Using LDA in Quantum ESPRESSO, I calculate the density of one candidate at a time until one of 15 crystals of space group R-3c reaches 10.04 g/cm³, within 0.20 g/cm³. The table below gives the mean atomic mass of each candidate, which is known in advance.

```
candidate  mean atomic mass (u)
W2Pb3O9                    80.9
In2O3                      55.5
InBO3                      34.7
LiBiO3                     52.8
YCoO3                      39.2
Cr2O3                      30.4
LiNbO3                     29.6
LiTaO3                     47.2
SrCO3                      29.5
LaInO3                     60.3
CdCO3                      34.5
Al2O3                      20.4
Ba3NaBiO6                  67.3
Ga2O3                      37.5
Ba3W2O9                    66.0
```

Among crystals of space group R-3c, a higher mean atomic mass mostly goes with a higher density, as earlier results show. This tells me which candidate to try.

1. First I calculate InBO3, which gives 5.69 g/cm³.
2. Too low, so the next candidate should have a higher mean atomic mass. I pick W2Pb3O9, with 80.9 u, which gives 10.10 g/cm³.

So this is the crystal the search was after, and I stop here.